This entry seeks the pressure at which Hf3Nb3Al2C4 (P3m1) has a change in volume per atom of −2.92 %. A deviation of 0.20 % is accepted. The runs use SevenNet-0 in SevenNet. Each run must use one of the settings 2, 4, 6 and 8 GPa.

Run one is at 8 GPa. It gives −4.30 %. The first setting tried was the outermost one available. The value it produced was too low. Only one direction is left open. The next run uses 4 GPa and returns −2.25 %.

A straight line through the last two runs reaches the target at about 5.3 GPa. The nearest available setting is 6 GPa. It gives −3.30 %. The settings 4 GPa and 6 GPa are neighbours among those available. The target of −2.92 % lies between their results. Neither result is within the tolerance. The closer of the two is 6 GPa, with −3.30 %. A straight line between the two results reaches the target at about 5.3 GPa.